### Finding the thickness of a film with (110) faces that gives AlAs (zinc blende) a chosen minimum direct gap

The thickness of a film with (110) faces is adjusted until the minimum direct gap of AlAs (zinc blende) lies within 0.02 eV of 2.53 eV. Each run uses GLLB-SC as implemented in GPAW 26.7.0. Structural relaxation preceded these calculations and was done with r2SCAN. The calculations are available only at the following settings: 4, 8, 12 and 16.1 Å.

The first run, at 12 Å, gives 2.57 eV.

Since the value is too high and one run gives no direction, the next run is at 8 Å. It yields 2.74 eV.

This step went in the wrong direction. A run at 16.1 Å, on the other side, yields 2.52 eV.

This value is within the tolerance. The search ends after three runs.

For reference, the following table gathers the runs in their original order.

```
thickness (Å)  minimum direct gap (eV)
12                                2.57
8                                 2.74
16.1                              2.52
```